## Finding the strain along [0001] under uniaxial stress that gives Si5Ge5Sn2C2 (R3m) its target density

This part of the work searches over strain along [0001] under uniaxial stress for Si5Ge5Sn2C2 (R3m) until its density matches 4.50 g/cm³ to within 0.01 g/cm³, using PBE calculations in Quantum ESPRESSO 7.5. Only -2, -1, 0, +1 and +2 % are open to us as settings for the runs.

Starting from 0 %, we get 4.45 g/cm³. Our current value is too low, and stretching a crystal usually lowers its density. That tells us which side to search, so the next setting was -1 %, giving 4.47 g/cm³. From the last two points, a straight line hits the target at roughly -2.5 %. The closest setting on offer is -2 %, with a result of 4.50 g/cm³. We are now within the tolerance of the target, so no further runs are needed. In total the search took three runs.